### Screening of crystals with the zinc-blende structure for bulk modulus

Calculations with PET-MAD-S 1.6 in UPET are used to search 11 crystals with the zinc-blende structure for a bulk modulus of 78.98 GPa, within 6.00 GPa. One candidate is calculated at a time.

The table below lists the mean nearest-neighbour distance of each candidate, as known from earlier calculations.

| candidate | mean nearest-neighbour distance (Å) |
|---|---|
| SiSn | 2.6106 |
| TiC | 2.0423 |
| CuSe | 2.3524 |
| YP | 2.7226 |
| ZnTe | 2.6458 |
| TaC | 2.0860 |
| SiGe | 2.4048 |
| CuCl | 2.3160 |
| ZnSe | 2.4531 |
| SiC | 1.8872 |
| AlAs | 2.4602 |

Previous results for crystals with the zinc-blende structure suggest that a larger mean nearest-neighbour distance is mostly accompanied by a lower bulk modulus. The next candidate is chosen on this basis.

A first calculation, for AlAs, gives 68.14 GPa. To raise the result, the next crystal has a smaller mean nearest-neighbour distance: SiGe, at 2.4048 Å. Its calculation gives 77.97 GPa. This crystal meets the target of 78.98 GPa within the tolerance and is the one sought.